This entry seeks the biaxial strain in the (001) plane at which TiReSe2S2 (Pm) has a volume per atom of 18.617 Å³. A deviation of 0.050 Å³ is accepted. The runs use PBE+D3(BJ) in GPAW 26.7.0. Only the settings -2, -1, 0, +1 and +2 % are available for runs.

The search starts at 0 %. The value there is 18.856 Å³. The value so far is too high. It is known that stretching a crystal usually gives it more volume. The next setting is chosen on the side this points to. That setting is -1 %. It gives 18.606 Å³. The result matches the target of 18.617 Å³ within the tolerance. The search stops after two runs.